Goal: find the pressure at which Ta3VO10 (Pm) has a mean nearest-neighbour distance of 1.8527 Å (±0.0010 Å). All runs used PET-OMAD-S in UPET 0.3.1. Runs are only available at 0, 3, 6 and 9 GPa.

A first run at 0 GPa gives 1.8720 Å. The value is too high, and since pressure usually brings the atoms closer together, the next run uses 3 GPa. It gives 1.8652 Å. The last two runs, joined by a straight line, put the target near 8.5 GPa. The closest available, 9 GPa, gives 1.8527 Å. This is within the tolerance, and the search is done.